Calculations with PBEsol in VASP are used to determine the biaxial strain in the (001) plane at which Si5GeN8 (Pm) attains a volume per atom of 10.549 Å³, to within 0.030 Å³. At our disposal are runs at the settings -2, -1, 0, +1 and +2 % and at no others, and it is within this set that the answer has to be found.

We begin at 0 %, where the calculation gives 10.773 Å³. It is known that stretching a crystal usually gives it more volume. With the current value too high, this fixes the side on which the search must continue, and the run with −1 % returned 10.637 Å³. A linear estimate from the last two results places the target at about −1.6 %, so the next run is made at −2 %, the closest setting available, and gives 10.500 Å³. The search therefore stops here. The target value 10.549 Å³ lies between the results for the adjacent settings −2 % and −1 %, but both miss it by more than the tolerance allows. The better of the two is −2 %, with 10.500 Å³, while a straight line through both results meets the target at approximately −1.6 %.